The aim is to find a crystal among 9 crystals of two elements whose c-axis product of resistivity and mean free path is 7.3 ×10⁻¹⁶ Ω m², accurate to 0.7 ×10⁻¹⁶ Ω m². Candidates are run one at a time with r2SCAN in the unnamed plane-wave code. Earlier calculations provide the volume per atom for every candidate, shown here.

| candidate | structure | volume per atom (Å³) |
|---|---|---|
| Ta3Pd2 | I4/mmm | 16.69 |
| Hf2Ni | I4/mcm | 17.72 |
| CoTe2 | CdI2 type | 23.14 |
| TiAl | P4/mmm | 16.06 |
| ZnPt | WC type | 14.55 |
| Al2Mo | P4/mmm | 18.96 |
| CdPt | P4/mmm | 17.01 |
| Pt3Ru | P4/mmm | 14.83 |
| PdSn | NiAs type | 20.12 |

For crystals of two elements, previous results suggest that the c-axis product of resistivity and mean free path is usually larger when the volume per atom is larger. This steers the search. A first calculation, for Ta3Pd2, yields a c-axis product of resistivity and mean free path of 20.7 ×10⁻¹⁶ Ω m². Since the value is too high, a crystal with a smaller volume per atom comes next. That is Pt3Ru, at 14.83 Å³, and it yields 7.9 ×10⁻¹⁶ Ω m². That matches the target of 7.3 ×10⁻¹⁶ Ω m², and the search stops after two runs.